Using PBE in VASP 6.6.1, candidates from 15 crystals that contain indium are calculated one after the other until one has a maximum zone-centre phonon frequency without LO shift within 20 cm⁻¹ of 374 cm⁻¹. From earlier runs, the mean nearest-neighbour distance of each candidate is as follows.

| candidate | mean nearest-neighbour distance (Å) |
|---|---|
| Sc3AlIn2N6 (C2/m) | 2.189 |
| Ti3InN4 (Pm-3m) | 2.192 |
| In3P2N (P3m1) | 2.384 |
| AlGa2In3Sb6 (P31m) | 2.744 |
| In2SbN (P-4m2) | 2.412 |
| AlIn4As3P2 (R3m) | 2.572 |
| Ga4InN5 (R3m) | 1.978 |
| ScAl2InN4 (R-3m) | 2.141 |
| AlGa3In2Sb6 (P3m1) | 2.720 |
| InHg (R-3m) | 3.153 |
| GaInTeSe (C2) | 2.723 |
| Cs2RbInF6 (Fm-3m) | 2.434 |
| Al2InAsP2 (Cm) | 2.435 |
| ScInO3 (P6_3/mmc) | 2.106 |
| ZnIn4CdO8 (F-43m) | 2.158 |

For crystals that contain indium, past results show a larger mean nearest-neighbour distance usually together with a lower maximum zone-centre phonon frequency without LO shift. Candidates are picked accordingly.

First candidate: ZnIn4CdO8, with a maximum zone-centre phonon frequency without LO shift of 591 cm⁻¹. Above target, so the next pick is AlIn4As3P2, whose mean nearest-neighbour distance, 2.572 Å, is larger. Result: 358 cm⁻¹. That matches the target within tolerance, and the search ends with this crystal.